Among 13 crystals that contain yttrium, we look for one whose effective electron mass equals 0.21 mₑ, within 0.05 mₑ, calculating one candidate after another with LDA in VASP 6.6.1. Before these calculations, we relax all crystal structures with r2SCAN. Earlier calculations give the band gap of each candidate, as listed below.

| candidate | band gap (eV) |
|---|---|
| LuY2ScO6 (Cm) | 3.819 |
| NaLiY2Se4 (Cm) | 1.252 |
| LiYS2 (I-42d) | 2.780 |
| YCuTe2 (I-42d) | 1.115 |
| Y4Hf3SnO14 (R-3m) | 3.491 |
| Ba4Y2ScSbSe10 (Cm) | 1.030 |
| Y4Ti3SnO14 (R-3m) | 2.917 |
| Y2SiGeO7 (Cm) | 4.335 |
| Y5Sc3In4N12 (I-4m2) | 0.370 |
| BaYSe2F (P4/mmm) | 1.426 |
| YGaIn4N6 (Cm) | 0.615 |
| YNbO4 (C2/m) | 3.319 |
| Y3Sc2InN6 (P3m1) | 0.399 |

Earlier results for crystals that contain yttrium show that those with a larger band gap mostly have a larger effective electron mass. This guides the choice of the next candidate.

1. The search begins with BaYSe2F. Its effective electron mass comes out at 0.32 mₑ.
2. To bring the result down toward the target, we choose a smaller band gap: YCuTe2 with 1.115 eV, giving 0.94 mₑ.
3. Contrary to the rule of thumb, YCuTe2 lands further from the target, which shows that the band gap is not the only factor. We continue. Since the value is too high, the next choice is Y3Sc2InN6, with a smaller band gap of 0.399 eV. The calculation returns 0.30 mₑ.
4. This is too high, so the next candidate has a smaller band gap: Y5Sc3In4N12, at 0.370 eV. It gives 0.23 mₑ.

This crystal matches the target of 0.21 mₑ, so no further candidate is needed.